The question is which strain along [1-100] under uniaxial stress gives TiSiC2 (R3m) a volume per atom of 11.68 Å³, allowing 0.01 Å³. It is settled by PBEsol calculations in SIESTA. Calculations are available only at the following settings: -1, 0, +1 and +2 %.

At 0 %, the starting point, the result is 11.74 Å³. At this point the value is too high. From physics, stretching a crystal usually gives it more volume, so -1 % comes next, with a result of 11.68 Å³. The search is complete after two runs, since the result lies within the tolerance.